This search goes through 14 crystals of space group P1, one at a time, until one shows a shear modulus of 26.51 GPa within 3.00 GPa. Method: SevenNet-l3i5+D3(BJ) in SevenNet.

Volume per atom of each candidate, from earlier calculations:

| candidate | volume per atom (Å³) |
|---|---|
| Mg3Ti2ZnSi2O12 | 10.955 |
| Si11GeN16 | 10.624 |
| YTaIBr7 | 33.400 |
| HfSi2PbN4O2 | 14.230 |
| YTaBr7F | 31.476 |
| ZrSi3Sn2O12 | 14.720 |
| Si2Sb2Te3S3 | 26.916 |
| HfTiSi2N4O2 | 13.416 |
| ZrHf3O8 | 11.605 |
| Si2GeSnO8 | 16.385 |
| HfTi3Se8 | 20.427 |
| Mg4SiGe3N8 | 11.508 |
| YTaBr7Cl | 32.068 |
| Mg3ZnSi2Sn2O12 | 11.285 |

Earlier results for crystals of space group P1 show that those with a larger volume per atom mostly have a lower shear modulus. This guides the choice. Mg3Ti2ZnSi2O12 is calculated first and gives 52.89 GPa. That is too high, so the next candidate should have a larger volume per atom: Si2GeSnO8, with 16.385 Å³, which gives 16.33 GPa. Following a straight line through the last two results, a volume per atom of about 14.873 Å³ should fit. ZrSi3Sn2O12, with 14.720 Å³, is the nearest remaining and gives 24.45 GPa. Close enough to 26.51 GPa, so this crystal is the one looked for.